Mean nearest-neighbour distance of BaGeO3 (P2_12_12_1) as a function of share of Ge replaced by Si

Target for BaGeO3 (P2_12_12_1): mean nearest-neighbour distance of 1.949 Å, tolerance 0.005 Å. The setting varied is share of Ge replaced by Si. Calculations use PBEsol in CP2K. Runs are possible only at 0, 25, 50, 75 and 100 %.

The first calculation, at 25 %, returns 1.912 Å. Result too low, direction unknown. At 50 %: 1.879 Å.

The result moved away from the target, so 0 %, on the other side, is next: 1.946 Å. This is within tolerance of the target, so the search ends.